Which of 14 crystals that contain aluminium reaches a minimum direct gap of 3.100 eV, within 0.100 eV? To answer this, the minimum direct gap is calculated with r2SCAN in the unnamed code, one candidate after another. For each of the candidates, the volume per atom is known from previous calculations, as summarised in the table that follows.

```
candidate   structure  volume per atom (Å³)
VAlFe2        Heusler                 11.32
AlIn2As2P          Cm                 25.53
Ca2TaAlO6       Fm-3m                 11.27
ScAlMgO4          R3m                 10.75
AlBiO3            R32                 12.15
HfAl2PbO6         R32                 10.43
Al3InSb3As        R3m                 29.02
LuAl2BiO6      P4/mmm                 10.19
AlInO3            R3c                 10.17
LiAlCo4Se8      F-43m                 18.67
ZrAl2PbO6         R32                 10.46
AlInO3         I4/mcm                  9.87
Sc4AlN5          I4/m                 10.82
Al6BiSb5        P-4m2                 29.90
```

Among crystals that contain aluminium, a larger volume per atom has mostly gone together with a smaller minimum direct gap in earlier results, which provides a guide for the search.

Starting with HfAl2PbO6, the calculation gives a minimum direct gap of 3.624 eV. The result is too high, so a candidate with a larger volume per atom is needed, and AlBiO3, at 12.15 Å³, gives 1.498 eV. A straight line through the last two results puts the target at a volume per atom of about 10.85 Å³. Among the remaining candidates, Sc4AlN5 comes nearest, with 10.82 Å³, and it gives 1.550 eV. With the value too low, the next choice is ZrAl2PbO6, which has a smaller volume per atom of 10.46 Å³ and gives 3.077 eV. With this result, the crystal in question is identified as the one that was sought, after four runs in total.